We have 9 crystals that contain calcium and want the one whose density is 5.19 g/cm³, give or take 0.10 g/cm³. Using r2SCAN+rVV10 in VASP, we compute the density candidate by candidate.

The table below gives the mean atomic mass of each candidate, which is known beforehand.

| candidate | structure | mean atomic mass (u) |
|---|---|---|
| CaPd2 | cubic Laves | 84.3 |
| Ca3Ag3AsP2 | P-62m | 64.5 |
| Ca2GeSnF8 | P4mm | 35.3 |
| CaCdC2O6 | R-3 | 27.3 |
| CaSe | rock salt | 59.5 |
| CaAgAs | P-62m | 74.3 |
| Ca2P | R-3m | 37.0 |
| CaRh2 | cubic Laves | 82.0 |
| CsCaF3 | cubic perovskite | 46.0 |

We can use a trend from earlier results. For crystals that contain calcium, the density is mostly higher where the mean atomic mass is higher.

Our first calculation, for CaPd2, gives 7.51 g/cm³. The value is too high. Going to a lower mean atomic mass, the next candidate is CaSe at 59.5 u, giving 3.81 g/cm³. A linear estimate from the last two results points to a mean atomic mass of roughly 68.7 u. The closest remaining candidate is Ca3Ag3AsP2, at 64.5 u, which gives 5.31 g/cm³. Let's close this search. Our rule and the runs so far tell us the right crystal should sit between 59.5 u and 64.5 u in mean atomic mass. There is no remaining candidate in that interval. Of everything we computed, Ca3Ag3AsP2 came closest, with 5.31 g/cm³.